For La2Ti2O7 (Cmc2_1), we search for the biaxial strain in the (001) plane that gives a volume per atom of 12.86 Å³ within 0.01 Å³. The calculations use PBE in VASP. Only the settings -2.25, -1.5, -0.75 and 0 % are open to calculation.

Our first run uses 0 % and returns 13.00 Å³.

The value so far is too high. Since stretching a crystal usually gives it more volume, the next run moves to -0.75 %, which gives 12.94 Å³.

A straight line through the two latest results crosses the target near -1.75 %. We therefore calculate at -1.5 %, the nearest setting, and get 12.90 Å³.

A straight line through the last two runs reaches the target at about -2.25 %. The nearest available setting is -2.25 %, and it gives 12.86 Å³.

This lies within the tolerance of the target, so the search ends.